Using MACE-MPA-0 in MACE 0.3.16, I calculated the Young's modulus for one candidate at a time, to find which of 13 crystals that contain palladium reaches 148 GPa within 6 GPa.

From earlier calculations, the volume per atom of every candidate is already known. The values are as follows.

```
candidate     structure  volume per atom (Å³)
MnCoNi5Pd          Pmm2                  11.8
Pd8Mo            I4/mmm                  15.4
FeCo2NiPd4           Pm                  13.6
Ni6Pd2Si7Ge          Pm                  13.0
CoNi2Pd            Cmmm                  12.2
Au6PdPt          P4/mmm                  17.4
Pd3Ir        Cu3Au type                  14.9
Fe2Ni2PdPt3        Pmm2                  13.8
Co3Pd2             C2/m                  13.0
AuPd3Pt            Pmmn                  16.0
PdPtSiGe         P2_1/m                  15.8
Y4AlPd4Bi          P4/m                  22.6
NiCuPd4Sn2         Pmmm                  15.7
```

Earlier results for crystals that contain palladium show that those with a larger volume per atom mostly have a lower Young's modulus. I used this to guide the choice of candidates. The search began with Ni6Pd2Si7Ge, which gave 174 GPa. This value is too high. A larger volume per atom was called for, so I chose Fe2Ni2PdPt3, at 13.8 Å³, which gave 236 GPa. The value for Fe2Ni2PdPt3 departed from the target rather than approaching it. The volume per atom therefore cannot be all that matters, but the search continued. As the value was too high, I moved to Au6PdPt, whose volume per atom of 17.4 Å³ is larger. It gave 91 GPa. A straight line through the last two results puts the target at a volume per atom of about 16.0 Å³. Of the candidates left, AuPd3Pt comes nearest, at 16.0 Å³, and it gave 134 GPa. The last two results, taken on a straight line, point to a volume per atom of about 15.5 Å³. With 15.4 Å³, Pd8Mo comes nearest of the remaining candidates, and its result was 176 GPa. That is too high, so I took a crystal with a larger volume per atom next: PdPtSiGe, with a volume per atom of 15.8 Å³. It gave 144 GPa. At 144 GPa, PdPtSiGe meets the target of 148 GPa, and no further runs were needed after six runs.